Locating the share of Ga replaced by Al at which GaSb (zinc blende) attains a given band gap

At which share of Ga replaced by Al does the band gap of GaSb (zinc blende) come to 0.277 eV, within 0.050 eV? This was determined from PBEsol calculations performed in VASP. Runs are available at 0, 25, 50, 75 and 100 % and at no other settings.

At 50 %, the initial run gave a value of 0.397 eV. The result lies above the target. To establish the trend, a second point was calculated at 100 %, giving 1.133 eV.

Since the change was in the wrong direction, the next run was placed on the other side, at 0 %, which yielded 0.000 eV. The last two results, joined by a straight line, point to about 24 %. A calculation at the nearest available setting, 25 %, gave 0.278 eV. The result is within the tolerance, and no further runs were needed. In total the search took four runs.